The aim of this search is to find the share of Cl replaced by Br at which the band gap of NaCl (rock salt) reaches 4.47 eV, within 0.05 eV. The question is answered with PBEsol calculations in Quantum ESPRESSO. It should be kept in mind that the runs are restricted to the settings 0, 25, 50, 75 and 100 %.

The first calculation, at 25 %, gives 4.71 eV. The value lies above the target. Since one run alone does not indicate the direction to take, a second calculation is done at 75 %, which gives 4.25 eV.

A straight line through the last two results reaches the target at about 51 %. The nearest available setting is 50 %, which gives 4.45 eV. This result lies close enough to the target, so no further runs are needed.